## Finding the pressure that gives Si2GeSnO8 (Imm2) the wanted density

Goal: find the pressure at which Si2GeSnO8 (Imm2) has a density of 5.67 g/cm³, give or take 0.02 g/cm³. Method: PBEsol in VASP 6.6.1. The runs are limited to the following settings: 0, 5, 10 and 15 GPa.

Starting point 10 GPa, result 5.79 g/cm³.

Pressure raises the density. Given that the value is too high, 5 GPa is the sensible next setting, and it gives 5.68 g/cm³. This one is inside the tolerance, and the search ends with two runs.